Calculations with PBEsol in the unnamed code are made, candidate by candidate, to find which of 11 films that contain bismuth reaches an ionisation energy of 6.9 eV within 0.1 eV. Listed below is the mean nearest-neighbour distance of every candidate, as known from earlier calculations.

```json
[
  {"candidate": "Ba2FeBiO6(110)", "crystal structure": "Fm-3m", "film": "8.7 Å", "mean nearest-neighbour distance (Å)": 2.085},
  {"candidate": "Ba2Ag2BiP(11-20)", "crystal structure": "P-6m2", "film": "4.7 Å", "mean nearest-neighbour distance (Å)": 2.785},
  {"candidate": "LaNiBi(110)", "crystal structure": "half-Heusler", "film": "4.7 Å", "mean nearest-neighbour distance (Å)": 2.498},
  {"candidate": "TlBi(110)", "crystal structure": "zinc blende", "film": "4.8 Å", "mean nearest-neighbour distance (Å)": 2.939},
  {"candidate": "Bi2SO2(001)", "crystal structure": "Pnnm", "film": "7.6 Å", "mean nearest-neighbour distance (Å)": 2.281},
  {"candidate": "InBiO3(11-20)", "crystal structure": "R3c", "film": "8.8 Å", "mean nearest-neighbour distance (Å)": 2.125},
  {"candidate": "K2BiSbTe4(010)", "crystal structure": "C2/m", "film": "4.5 Å", "mean nearest-neighbour distance (Å)": 2.972},
  {"candidate": "NaBiO3(11-20)", "crystal structure": "R-3", "film": "11.2 Å", "mean nearest-neighbour distance (Å)": 2.123},
  {"candidate": "NaBiS2(11-20)", "crystal structure": "R-3m", "film": "4.0 Å", "mean nearest-neighbour distance (Å)": 2.569},
  {"candidate": "Bi2SeO2(100)", "crystal structure": "I4/mmm", "film": "3.9 Å", "mean nearest-neighbour distance (Å)": 2.266},
  {"candidate": "SrAgBiSe3(010)", "crystal structure": "P2_1/m", "film": "6.3 Å", "mean nearest-neighbour distance (Å)": 2.708}
]
```

Among films that contain bismuth, a larger mean nearest-neighbour distance has mostly gone with a lower ionisation energy in earlier results. The choice of candidate is guided by this.

The first candidate is Bi2SeO2(100), with a calculated ionisation energy of 5.0 eV.

As the last value lies below the target, NaBiO3(11-20), with a smaller mean nearest-neighbour distance of 2.123 Å, follows. It yields 6.9 eV.

This crystal is therefore the one sought, and the search ends after two runs.